This search looks for the biaxial strain in the (100) plane that gives Sr2HfRuO6 (I4/m) a mean nearest-neighbour distance of 2.1442 Å, allowing 0.0020 Å. All runs are done in SevenNet with SevenNet-0. For this search, runs are limited to -2, -1, 0, +1 and +2 %.

Run 1 is made at +2 %. Result: 2.1573 Å. With the result too high, the search turns to the side indicated by physics: stretching a crystal usually moves its atoms apart. Accordingly, +1 % is run next and returns 2.1506 Å.

Fitting a straight line to the last two results puts the target near 0.0 %. The run is made at 0 %, the nearest available setting, and gives 2.1439 Å. The value is within the tolerance. The search ends.